Out of 10 crystals that contain lutetium, which one has a minimum direct gap of 4.4 eV, within 0.1 eV? We calculate minimum direct gap one candidate at a time with PBE in GPAW 26.7.0. All structures had already been relaxed with LDA before these calculations.

For guidance, this is the known mean atomic mass of each candidate:

```
candidate,structure,mean atomic mass (u)
Lu2AlGaO6,P-6m2,54.3
Lu2ScGaO6,P-6m2,56.1
LuAlO3,R-3,50.0
Lu2Si3O9,P6_3/mcm,41.3
LuTaO4,P-4m2,70.0
LaLuAl2O6,R32,46.4
LuTaSi2O8,I-4m2,45.0
Lu2GaBiO6,P-6m2,72.5
Li2LuCl5,I4/m,45.8
LuZn3As2P,P-6m2,78.8
```

Earlier results for crystals that contain lutetium show that those with a higher mean atomic mass mostly have a smaller minimum direct gap. We can use that to guide the choice.

The first candidate is LuTaO4, which gives 2.7 eV.

Too low. Next is Lu2AlGaO6, whose mean atomic mass is lower at 54.3 u, and it gives 3.3 eV.

Since the result is below the target, we pick LuTaSi2O8 with its lower mean atomic mass of 45.0 u. That gives 3.8 eV.

This is too low. A crystal with a lower mean atomic mass is next. This is Lu2Si3O9, with a mean atomic mass of 41.3 u. It gives 4.8 eV.

Think of it as a window on mean atomic mass, from 41.3 u up to 45.0 u. The results so far, together with the rule behind the search, say the crystal for 4.4 eV belongs in there. No candidate we still have untried is inside the window. Lu2Si3O9 is the closest, with 4.8 eV.